Choice of pressure for a target density of TaCuAg2Te4 (P-42m)

Target: a density of 7.7 g/cm³ for TaCuAg2Te4 (P-42m), within 0.1 g/cm³. The pressure is varied, and each run is calculated with rev-vdW-DF2 in CP2K. Runs can be made at 0, 1.5, 3 and 6 GPa and at no other settings.

The first run, at 0 GPa, gives 6.5 g/cm³. The value so far is too low. Since pressure raises the density, the next setting is 3 GPa, which gives 7.2 g/cm³. By linear estimate from the last two runs, the target lies at about 5.1 GPa. The run at 6 GPa, the nearest setting available, gives 7.7 g/cm³. This lies within the tolerance, and the search is complete.

All runs described above, in the order performed:

| pressure (GPa) | density (g/cm³) |
|---|---|
| 0 | 6.5 |
| 3 | 7.2 |
| 6 | 7.7 |